## Tuning the volume per atom of YGe3 (Cmcm): a search over biaxial strain in the (001) plane

The volume per atom of YGe3 (Cmcm) is calculated at several values of biaxial strain in the (001) plane with r2SCAN in the unnamed plane-wave code, until it reaches 19.9 Å³ to within 0.1 Å³. The settings open to calculation are limited to -3, -2, -1 and 0 %.

The search begins at -1 %, which gives 20.4 Å³. At this stage the result is too high. It is known that stretching a crystal usually gives it more volume, so the search moved to -2 %, which gave 20.1 Å³. The last two runs, joined by a straight line, reach the target at approximately -2.7 %. The next run is therefore at -3 %, which gives 19.9 Å³. This lies within the tolerance, so the search ends here.